# Tuning the pressure to reach a chosen lattice parameter c for Co6WMo (P-6m2)

For Co6WMo (P-6m2), the question was which pressure would bring the lattice parameter c to 4.017 Å, within 0.005 Å. Runs with PET-OMat-S in UPET were made to settle it. Runs could be carried out only at 0, 5, 10, 15 and 20 GPa, so the search was restricted to these settings.

We began at 20 GPa and obtained 3.976 Å.

At this stage the value was too low. It is known that pressure usually shortens the lattice parameters. The search therefore continued with 15 GPa, and the result was 3.995 Å.

A straight line through the last two runs reached the target at about 9.2 GPa. The nearest available setting was 10 GPa, which gave 4.016 Å.

This was within the tolerance of the target, and the search ended after three runs.